Searching crystals of space group P3m1 that contain germanium for a set Debye temperature

We searched 9 crystals of space group P3m1 that contain germanium for a Debye temperature of 354.74 K within 7.00 K, running MACE-MPA-0 in MACE 0.3.16 on one candidate at a time.

Values of volume per atom for all candidates were already available from earlier calculations:

```
candidate     volume per atom (Å³)
Sr3GeTe                       37.4
Ge3Sn2C                       22.7
Ge11Sn                        24.3
V4GeSnC4                      13.4
CoNi3SiGe                     11.3
Ge5Sn7                        30.2
Hf2Ge3SnO9                    14.4
Ni5Ru2Si2Ge2                  12.9
Ge5Sn2C                       23.3
```

We relied on a trend seen earlier for crystals of space group P3m1 that contain germanium, where those with a larger volume per atom mostly had a lower Debye temperature. First, Ge11Sn was calculated and gave 302.50 K. The result was below the target, so Hf2Ge3SnO9 came next, at a smaller volume per atom of 14.4 Å³. It gave 355.13 K. That matched the target of 354.74 K, so the search stopped after two runs.